Search over pressure for a set lattice parameter a in ZrGeO4 (I-4m2)

Aim: find the pressure at which ZrGeO4 (I-4m2) has a lattice parameter a of 3.8258 Å, within 0.0030 Å. The runs use PBE in Quantum ESPRESSO 7.5. The set-up allows 0, 2, 4, 6 and 8 GPa only, so any answer has to come from one of these.

The first run, at 0 GPa, gives 3.8600 Å. Current result too high. Physically, pressure usually shortens the lattice parameters. That points towards 2 GPa, which returns 3.8454 Å. Drawing a straight line through the last two points puts the target near 4.7 GPa. We run the nearest available setting, 4 GPa, and get 3.8318 Å. The value moved towards the target without reaching it, so we go further, to 6 GPa, and get 3.8191 Å. Neither 4 GPa nor 6 GPa is close enough, although 3.8258 Å lies between their results and no setting exists in between. The nearer of the two is 4 GPa, at 3.8318 Å. A linear estimate gives roughly 4.9 GPa for the target.